## Searching crystals that contain oxygen for a crystal of given volume per atom

Among 13 crystals that contain oxygen, find one with a volume per atom of 12.40 Å³ (tolerance 0.20 Å³). Calculations: PET-OMat-S in UPET 0.3.1, one candidate per run. The mean atomic mass is already known for each candidate:

```
candidate  structure  mean atomic mass (u)
Zr2HfSnO8       Pmm2                    51
LiCo2O4         Imma                    27
LiAlO2      P4_12_12                    16
TaMoO4          Cmmm                    57
Sr2TaFeO6     P4/mmm                    51
Ba2TaMnO6     P4/mmm                    61
LuAgO2          R-3m                    79
Fe3O4          Fd-3m                    33
PbO2        P4_2/mnm                    80
Ca2TiMnO6     P4/mmm                    28
In2Ge2O7       Fd-3m                    44
Sr2PdO3         Immm                    55
Ta2VO6       P-42_1m                    57
```

Among crystals that contain oxygen, those with a higher mean atomic mass have mostly had a larger volume per atom in earlier results. That guides which candidate to try.

First up: Fe3O4, giving 11.43 Å³. As the value fell short of the target, In2Ge2O7, whose mean atomic mass is higher at 44 u, was calculated next and gave 10.96 Å³. In2Ge2O7 breaks the rule of thumb and moves away from the target. The mean atomic mass isn't everything. As the value fell short of the target, TaMoO4, whose mean atomic mass is higher at 57 u, was calculated next and gave 12.43 Å³. So this one matches 12.40 Å³, and the search ends here.